# Setting the electron affinity of ZnSe (wurtzite) with the thickness of a film with (10-10) faces: a worked example

Our task concerns ZnSe (wurtzite). We look for the thickness of a film with (10-10) faces at which its electron affinity is 3.850 eV, within 0.040 eV. The calculations use PBE and run in GPAW. The crystal structures were relaxed before these calculations. This was done with another method, PBEsol. Keep in mind that only a few settings are available. They are 3.5, 6.9, 10.4 and 13.8 Å.

Let us start with 6.9 Å. The result is 3.708 eV. The target is higher than this. With only one run, the direction is unknown. So we also calculate at 13.8 Å, which yields 3.932 eV. The results at 6.9 Å and 13.8 Å bracket the target. We choose 10.4 Å, a setting between the two. The result is 3.838 eV. This result is within the tolerance. No more runs are needed.